## Adjusting biaxial strain in the (0001) plane to reach a target volume per atom for TaN (NiAs type)

The aim here is to find the biaxial strain in the (0001) plane for which TaN (NiAs type) has a volume per atom of 10.549 Å³, to within 0.040 Å³. Calculations were carried out with CP2K 2026.2 at the optB88-vdW level. Runs are available at -4.5, -3, -1.5 and 0 % and at no other settings.

Starting at 0 %, we obtain 10.809 Å³. The current value is too high. As stretching a crystal usually gives it more volume, the appropriate next setting is −1.5 %, and this yields 10.543 Å³. This meets the target within the tolerance, and the search is therefore complete. An interpolation of the results places the exact target of 10.549 Å³ at about −1.47 %.